At which strain along [1-100] under uniaxial stress does the transverse strain of Mg3H4O5 (P-3m1) come to 0.290 %, within 0.040 %? Calculations with rev-vdW-DF2 in VASP answer this. Calculations can be run only at the following settings: -2, -1, +1 and +2 %.

At -1 %, the first calculation gives 0.204 %. With the result too low, the choice of the next setting follows from the fact that a crystal that is stretched in one direction usually shrinks across it. Running -2 % gives 0.408 %. Between -2 % and -1 %, two adjacent settings, the result passes through 0.290 %, yet neither setting lands within the tolerance. The closest result is 0.204 %, from -1 %. A linear estimate places 0.290 % at roughly -1.4 %.